Search among 8 crystals of space group P-31m for a band gap of 1.753 eV (tolerance 0.070 eV). Each candidate run separately, HSE06+D3(BJ) in VASP. Structures relaxed beforehand with r2SCAN+D3(BJ). Known mean atomic mass for all candidates:

```
candidate	mean atomic mass (u)
ZrHf2S6	71.17
HfNb2Te6	125.54
Hf2NbTe6	135.05
Zr2HfS6	61.48
AlSnTe3	105.70
AlGeTe3	96.48
AlPbTe3	123.40
Zr2PtS6	63.32
```

Previous results for crystals of space group P-31m: higher mean atomic mass, mostly smaller band gap. Used to order the candidates.

The first candidate, AlPbTe3, gives 0.000 eV.

Below target, so lower mean atomic mass next: Zr2PtS6, mean atomic mass 63.32 u, gives 2.008 eV.

From the last two results, linearly, target at mean atomic mass ≈ 70.95 u. ZrHf2S6 comes closest with 71.17 u and gives 1.770 eV.

That meets the target of 1.753 eV, so this crystal is the one looked for. Stopped after three runs.